Using Stillinger-Weber in LAMMPS 22 Jul 2025, I searched for the strain along [0001] under uniaxial stress at which CdS (P6_3mc) has a uniaxial stress of -1.78 GPa, within 0.20 GPa. My runs can be set up at -1.5, -0.75, +0.75 and +1.5 % and nowhere else.

I started at +1.5 %, which gives 1.65 GPa.

So far the value is too high. Since more stretching needs more tensile stress, I moved to +0.75 %, which gives 0.83 GPa.

Drawing a straight line through the last two points puts the target at about -1.64 %. At -1.5 %, the closest available setting, the result is -1.69 GPa.

This is within the tolerance, so I ended the search here.